### Screening crystals of space group Pm that contain nitrogen for a target density

Among 12 crystals of space group Pm that contain nitrogen, a crystal with a density of 6.200 g/cm³, within 0.200 g/cm³, was sought. Candidates were calculated one after another using PBEsol in VASP. Values of mean atomic mass, available in advance for all candidates, are listed here.

| candidate | mean atomic mass (u) |
|---|---|
| Mg3Zn3W2N8 | 47 |
| Zr3Si3N8 | 34 |
| NbWCN | 76 |
| YAlIn2N4 | 50 |
| La2Y2N3F3 | 55 |
| Hf2TiCN2 | 74 |
| GaInB2N4 | 33 |
| YSc4In3N8 | 45 |
| AlGa2InP2N2 | 46 |
| Al3As3N8 | 30 |
| ScAl2GaN4 | 28 |
| ZnAl6SiN8 | 23 |

Candidates were picked using a trend seen in earlier results for crystals of space group Pm that contain nitrogen, where those with a higher mean atomic mass mostly showed a higher density.

1. Hf2TiCN2 was calculated first and gave 11.210 g/cm³.
2. Since the last result exceeded the target, GaInB2N4 was tried next, as its mean atomic mass of 33 u was lower. It gave 5.197 g/cm³.
3. A straight line through the last two results put the target at a mean atomic mass of about 40 u. Of the remaining candidates, YSc4In3N8 came nearest, with 45 u, and it gave 6.209 g/cm³.

This crystal was within the tolerance of the target, and the search ended after three runs.